Runs at different values of the biaxial strain in the (001) plane were performed with PET-MAD-S 1.6 in UPET 0.3.1 in order to bring the strain normal to the plane of NiPdGe2 (P2_1/m) to -1.1 %, within 0.1 %. The settings accessible to the calculations are restricted to -1, -0.5, +0.5 and +1 %.

A first run at -1 % gives 1.1 %. Because a crystal that is stretched in a plane usually gets thinner across it, and the current value is too high, the search was moved to +0.5 %. There, -0.6 % was obtained. The last two runs define a straight line that meets the target near +0.94 %. The closest setting that can be used is +1 %, which gives -1.1 %. The target value, -1.1 %, is thus reached within the tolerance, and the search was stopped.

The runs are summarized below in chronological order.

<table>
<tr><th>strain (%)</th><th>normal strain (%)</th></tr>
<tr><td>-1</td><td>1.1</td></tr>
<tr><td>0.5</td><td>-0.6</td></tr>
<tr><td>1</td><td>-1.1</td></tr>
</table>